Which of 10 crystals that contain arsenic has a minimum direct gap of 0.68 eV, within 0.07 eV? We calculate the minimum direct gap with sX-LDA in VASP, one candidate at a time. The structures used here come from an earlier relaxation with r2SCAN. The following table gives the known mean atomic mass for each candidate.

```
candidate	structure	mean atomic mass (u)
Ga3SbAsP	Imm2	72.80
SiSnPb2As4	I-4	107.61
AlAs	zinc blende	50.95
AlGa2In2As5	R3m	77.07
AlGa2In2As5	I-4m2	77.07
B3SbAsP	Imm2	43.35
AlAs	wurtzite	50.95
AlAs	P4_2/mnm	50.95
BeSnAs2	I-42d	69.39
Al3SbAsP	Imm2	51.43
```

To choose the next candidate, we use a trend seen in earlier results for crystals that contain arsenic: those with a higher mean atomic mass mostly have a smaller minimum direct gap.

For B3SbAsP, our first candidate, the calculation gives 0.91 eV. The result is above the target. We therefore pick a crystal with a higher mean atomic mass, AlAs (zinc blende) (50.95 u), and get 2.47 eV. AlAs (zinc blende) does not follow the rule of thumb and moves us away from the target. The mean atomic mass is only a rough guide, so we carry on. Since we are above the target, we move to a higher mean atomic mass and try AlGa2In2As5 (R3m), with a mean atomic mass of 77.07 u. This gives 0.43 eV. Drawing a straight line through the last two points, we expect the target at a mean atomic mass of about 73.87 u. We pick Ga3SbAsP, whose mean atomic mass of 72.80 u is nearest, and get 0.70 eV. The result is within the tolerance, and this crystal is the one the search was after.